Which share of C replaced by N gives Si5GeC4 (Cm) a lattice parameter b of 3.184 Å, to a tolerance of 0.002 Å? Runs with PET-OMAD-S in UPET settle the question. Calculations are available at the following settings only: 0, 8.33, 12.5 and 25 %.

The initial run is made at 0 % and gives 3.151 Å. The search began at the end of the range. That first value was too low. So the remaining settings all lie on one side. Next comes 8.33 %, which gives 3.162 Å. From the last two runs, a linear estimate puts the target at about 25.0 %. At 25 %, the nearest setting to this, the result is 3.185 Å. That result lies within the tolerance, and the search is complete.